# Crystals of space group Cc screened for a target minimum direct gap

Out of 14 crystals of space group Cc, one with a minimum direct gap of 3.3 eV is wanted, within 0.2 eV. The minimum direct gap of each candidate is calculated separately, with PBEsol in VASP. Previous calculations provide the mean nearest-neighbour distance for all candidates, summarised here.

| candidate | mean nearest-neighbour distance (Å) |
|---|---|
| Al3AsP2 | 2.38 |
| SnSiO4 | 1.68 |
| BiSbS3 | 2.56 |
| GeCO4 | 1.45 |
| GaB2Sb3 | 2.33 |
| Al2S3 | 2.23 |
| ScBiO3 | 2.11 |
| AlIn2Sb3 | 2.72 |
| PNO | 1.58 |
| Al2GaSb3 | 2.66 |
| Zn4SnS6 | 2.36 |
| BiSbN2O | 2.11 |
| SiGeP2O | 1.93 |
| BaSeS | 2.58 |

The selection is guided by a trend seen in earlier results for crystals of space group Cc: a larger mean nearest-neighbour distance mostly comes with a smaller minimum direct gap. The search begins with GeCO4. Its minimum direct gap is 4.5 eV. That is too high. A candidate with a larger mean nearest-neighbour distance is needed, so SnSiO4 (1.68 Å) comes next and gives 3.2 eV. With this result, the search for a crystal near 3.3 eV is complete.